Pressure and the lattice parameter a of CaZrO3 (cubic perovskite)

For CaZrO3 (cubic perovskite), the pressure is sought that gives a lattice parameter a of 4.1008 Å to within 0.0020 Å. Each setting is evaluated with r2SCAN in VASP. Because the runs were restricted to 0, 1.5, 3 and 4.5 GPa, intermediate settings are not considered here.

At 0 GPa, the initial calculation yields 4.1140 Å.

As the result is too high and pressure usually shortens the lattice parameters, the search moves to 1.5 GPa. That run gives 4.1021 Å. That value is acceptable, and the search is complete.